The aim here is to find the share of As replaced by P at which the band gap of ZnInAsTe (R3m) equals 1.68 eV to within 0.02 eV. The calculations use HISS as implemented in the unnamed code. Calculations are available only at 0, 33.3, 66.7 and 100 %.

Beginning at 33.3 %, the calculation returns 1.47 eV. A value below the target after one run leaves the direction open, so the next run is placed at 66.7 %. The result is 1.59 eV. A linear estimate from the last two runs places the target near 92 %. The closest setting that can be used is 100 %, and it yields 1.69 eV. With this result inside the tolerance, the search is complete.